The biaxial strain in the (0001) plane at which Zn2SeS (P3m1) has a mean nearest-neighbour distance of 2.380 Å (tolerance 0.002 Å) is determined from a series of PET-OMat-S calculations with UPET 0.3.1. Calculations are available only at -1.5, 0, +1.5 and +3 %.

The search begins at +3 % with a result of 2.418 Å. It is known that stretching a crystal usually moves its atoms apart. As the value so far is too high, the search continued with 0 %. The result was 2.393 Å. The straight line through the previous two results meets the target at roughly -1.6 %, so the next run is at -1.5 %, the closest setting available. It gives 2.380 Å. This is within the tolerance of the target, and the search ends.